## Which share of In replaced by Ga gives the wanted bulk modulus for InAs (rock salt)

Target: a bulk modulus of 67.28 GPa for InAs (rock salt), within 0.60 GPa. I vary the share of In replaced by Ga and calculate with MACE-MPA-0, using MACE. My choice is limited to 0, 25, 50, 75 and 100 %.

The first run, at 75 %, gives 69.25 GPa.

The result is too high. With only one point I do not know which way to move, so I run 25 %: 65.59 GPa.

Drawing a straight line through the last two results, I expect the target at about 48 %. At 50 %, the nearest setting, the result is 67.00 GPa.

That is within the tolerance, so I stop here.